### Pd4SiGe (P-6): volume per atom against biaxial strain in the (0001) plane

Goal: the biaxial strain in the (0001) plane where Pd4SiGe (P-6)'s volume per atom comes to 14.236 Å³, within 0.007 Å³. Calculations are done with PET-OMAD-S in UPET. Runs are possible only at -1.5, -1, -0.5 and 0 %.

We begin at −1.5 % and get 14.224 Å³. The value so far is too low. We know that stretching a crystal usually gives it more volume. So the next setting is −0.5 %. It gives 14.290 Å³. Between −1.5 % and −0.5 % the target is crossed. The next setting is −1 %. It gives 14.257 Å³. Settings −1.5 % and −1 % are neighbours. The target 14.236 Å³ lies between their results. Neither result is close enough. −1.5 % comes closest, with 14.224 Å³. On a straight line between the two, the target is reached at about −1.32 %.